Finding the strain along a shortest lattice vector under uniaxial stress that gives WMo3S8 (single layer) a chosen electron affinity

This section describes a search for the strain along a shortest lattice vector under uniaxial stress that brings the electron affinity of WMo3S8 (single layer) to 4.213 eV, within a tolerance of 0.010 eV. All runs used PBE in VASP. All structures were taken from an earlier relaxation with r2SCAN. Runs could be performed only at 0, +1.5, +3 and +4.5 %.

Starting at +3 %, we obtain 4.391 eV.

The result is too high, but with only one point the direction of change is unknown. A second run at 0 % gives 4.216 eV. That result lies within the tolerance, so the search stops after two runs.